**Screening crystals of three elements for a given density**

This section searches 11 crystals of three elements for a crystal with a density of 5.8 g/cm³, allowing a deviation of 0.2 g/cm³. Calculations with r2SCAN+rVV10 in VASP are carried out for one candidate after another.

For all candidates, the mean atomic mass is available in advance, as shown below.

| candidate | mean atomic mass (u) |
|---|---|
| TaNbP2 (Pmm2) | 84 |
| NbMoSe4 (Cm) | 84 |
| ZrGeN2 (R-3m) | 48 |
| Zn2SeS (P-4m2) | 60 |
| ZrTaTe4 (P2/m) | 130 |
| Hf2CS2 (I4/mmm) | 87 |
| Al2AsP (P-4m2) | 40 |
| ZrTi6N7 (R-3m) | 34 |
| Ga2TeS (P-6m2) | 75 |
| ZrZnNi4 (F-43m) | 65 |
| GeSb2Se4 (R3m) | 90 |

For crystals of three elements, earlier results show a general trend: where the mean atomic mass is higher, the density is mostly higher. This trend guides the choice.

For the first candidate, Ga2TeS, the calculated density is 4.8 g/cm³. Since the result is below the target, a crystal with a higher mean atomic mass is chosen next. This is GeSb2Se4, whose mean atomic mass is 90 u, and its result is 5.8 g/cm³. That result is within the tolerance, so this is the crystal that was sought.